The question here is which of 12 crystals that contain oxygen has an elastic constant C33 of 404.8 GPa, within 10.0 GPa. The elastic constant C33 is calculated with r2SCAN in the unnamed plane-wave code, one candidate at a time. Earlier calculations provide the volume per atom for all candidates. They are collected here.

```
candidate           volume per atom (Å³)
SrCaSn2O6 (P4/mmm)                13.168
WPbO4 (I4_1/amd)                  17.335
ScInCu2O4 (P-3m1)                 13.183
ScZnAlO4 (R3m)                    10.781
AlInO3 (R3c)                      10.173
MgSb2O6 (P4_2/mnm)                11.212
AlGaO3 (R32)                       9.067
Al2MoO6 (P4_2/mnm)                 9.585
Ba2AgSbO6 (I4/m)                  14.598
YCd4PO4 (P4/mmm)                  16.428
ZnCdCu2O4 (P4/mmm)                10.458
LiAgO (I4/mmm)                    13.182
```

Earlier results for crystals that contain oxygen show that those with a larger volume per atom mostly have a lower elastic constant C33. This guides the choice of the next candidate.

The first candidate is Ba2AgSbO6, whose elastic constant C33 comes out at 122.9 GPa. Since the value falls short of the target, AlGaO3 was taken next because of its smaller volume per atom of 9.067 Å³. The result is 433.6 GPa. From a linear estimate based on the last two results, the target should lie at a volume per atom of roughly 9.580 Å³. We take Al2MoO6, whose volume per atom of 9.585 Å³ is nearest, and get 516.1 GPa. The rule of thumb fails for Al2MoO6, whose result lies further from the target. So the volume per atom is not the only thing that counts. We continue the search. Since the result exceeds the target, the next choice is MgSb2O6, whose volume per atom of 11.212 Å³ is larger. It yields 410.8 GPa. This crystal is the one the search was for. It took four runs to find it.